Looking through crystals that contain nitrogen for a given maximum instantaneous d-shell moment

This section describes a search among 12 crystals that contain nitrogen for a maximum instantaneous d-shell moment of 2.706 μB, allowing 0.040 μB. Candidates are calculated one at a time with PBEsol+DMFT in w2dynamics. Before these calculations, the structures were relaxed with a different method, r2SCAN. The calculations assume a paramagnet at 600 K.

As a starting point, earlier calculations supply the maximum lasting d-shell moment of each candidate, summarised below.

```
candidate  structure  max. lasting moment of a d shell (μB)
TiN        NiAs type                                    0.1
Cr3W2N5        P-6m2                                    1.7
NbMoN2         P-6m2                                    0.1
Ti4CN2        I4/mmm                                    0.2
Hf3VN4         Pm-3m                                    2.4
Zr2NbN3        P-3m1                                    0.1
Mg2CrMoN4      P-3m1                                    0.2
TaWMoN3           R3                                    0.1
V2InN       P6_3/mmc                                    0.3
Ta2WMoN4        Amm2                                    0.1
Ta2WMoN4        P3m1                                    0.1
YNbN2           P3m1                                    0.1
```

We know from earlier results that, within crystals that contain nitrogen, a larger maximum lasting d-shell moment usually comes with a larger maximum instantaneous d-shell moment, and we let this guide the choice. Our first calculation is for Ta2WMoN4 (Amm2), and the result is 1.692 μB. We are below the target, so a crystal with a larger maximum lasting d-shell moment comes next. For Cr3W2N5, with 1.7 μB, the value is 2.542 μB. To raise the value, the next candidate is Hf3VN4, with a larger maximum lasting d-shell moment, namely 2.4 μB. Its result is 2.700 μB. Since the result falls within the tolerance, the search ends with this crystal.